# Searching crystals that contain cobalt for a crystal with a chosen minimum direct gap

Which of 14 crystals that contain cobalt has a minimum direct gap of 0.65 eV, within 0.05 eV? To find out, the minimum direct gap is calculated with PBEsol in VASP 6.6.1, one candidate at a time. What earlier calculations tell us about the mean nearest-neighbour distance of the candidates is summarised in this table.

```
candidate              mean nearest-neighbour distance (Å)
TiCoBi (half-Heusler)                               2.5760
NaLiCo2O4 (C2/m)                                    1.9739
ZnCo2S4 (spinel)                                    2.2422
Na2AlCoO4 (C2/m)                                    2.0198
ScCoO3 (R-3c)                                       1.9107
CaCo2O4 (Pnma)                                      1.9622
ZrCoAs (half-Heusler)                               2.4982
CoNiF4 (P2_1/c)                                     1.9856
Hf4CoIr3Sb4 (P-43m)                                 2.6475
CoAgO2 (P6_3/mmc)                                   1.9484
NaYCo4O8 (F-43m)                                    1.9411
TaCoSn (half-Heusler)                               2.5505
LiCoSeO (R3m)                                       2.0778
NaCoO2 (R-3m)                                       2.0225
```

Among crystals that contain cobalt, the mean nearest-neighbour distance and the minimum direct gap tend to rise together in earlier results, so a larger mean nearest-neighbour distance points to a larger minimum direct gap. This helps decide where to look. The first candidate is CoNiF4, and its minimum direct gap comes out at 0.41 eV. The result falls short, which calls for a crystal with a larger mean nearest-neighbour distance. The choice falls on LiCoSeO, at 2.0778 Å, and the calculation gives 0.64 eV. The result sits close enough to the target to settle the matter, and the search ends with this crystal after two runs.